## Reaching a target volume per atom in Al2InAsP2 (I-4m2) by varying the biaxial strain in the (001) plane

The task is to find the biaxial strain in the (001) plane that brings the volume per atom of Al2InAsP2 (I-4m2) to 23.610 Å³, within 0.060 Å³. Each run is a revTPSS calculation in VASP 6.6.1. Only the settings -3, -1.5, 0, +1.5 and +3 % are open to us.

We begin at +1.5 %. The result is 23.322 Å³. So far the value is too low. We know that stretching a crystal usually gives it more volume. The search therefore moves to +3 %. The result is 23.600 Å³. That result is close enough to the target of 23.610 Å³. The search stops here.